### Search over strain along [110] under uniaxial stress for a chosen volume per atom of Hf4CN2 (I-4m2)

Which strain along [110] under uniaxial stress brings the volume per atom of Hf4CN2 (I-4m2) to 13.620 Å³, give or take 0.008 Å³? The answer comes from PBE calculations in the unnamed code. No values are stored for settings other than -2.25, -1.5, -0.75 and 0 %.

The first run, at 0 %, gives 13.726 Å³. The value so far is too high. Since stretching a crystal usually gives it more volume, the next run uses -1.5 %, which gives 13.645 Å³. Following a straight line through the last two points, the target should be reached near -1.96 %. At -2.25 %, the closest available setting, the result is 13.605 Å³. Between -2.25 % and -1.5 %, two neighbouring settings, the results bracket 13.620 Å³, but neither is within the tolerance. -2.25 % is the nearer of the pair and gives 13.605 Å³. Drawing a straight line between the two results suggests that the target would be reached at about -1.97 %.